# Screening crystals that contain germanium for a chosen volume per atom

We are looking for a volume per atom of 17.243 Å³, within 0.800 Å³, among 17 crystals that contain germanium. The volume per atom is calculated for one crystal at a time, with SCAN in VASP.

Each candidate's mean atomic mass is known in advance and listed here.

| candidate | structure | mean atomic mass (u) |
|---|---|---|
| GeSn2Pb | Pmm2 | 129.3 |
| YCo2Ge2 | I4/mmm | 70.4 |
| GeO2 | P4_2/mnm | 34.9 |
| ZrGe | rock salt | 81.9 |
| GeSn2Pb3 | P3m1 | 155.3 |
| AuIrGe2 | Pmn2_1 | 133.6 |
| Si2Ge5Sn | P3m1 | 67.3 |
| Sc2Au2GeSn | P-4m2 | 112.5 |
| Si3Ge2C | P3m1 | 40.3 |
| GeSe | R3m | 75.8 |
| GeSn2C | P3m1 | 80.5 |
| NbGeAsO6 | P312 | 37.4 |
| SrAlGeH | P3m1 | 47.1 |
| ZnGeP2 | I-42d | 50.0 |
| ZrGeO4 | I-4m2 | 38.0 |
| SrMg2InGe | I4mm | 64.7 |
| Si3Ge2SnC2 | Pmm2 | 46.5 |

Earlier results for crystals that contain germanium show that those with a higher mean atomic mass mostly have a larger volume per atom. We use this to guide the choice.

1. First up is GeSe, with a result of 22.771 Å³.
2. That's above the target. Next is Si3Ge2SnC2, whose mean atomic mass is lower at 46.5 u, and it gives 16.597 Å³.

So this crystal is the one we were looking for.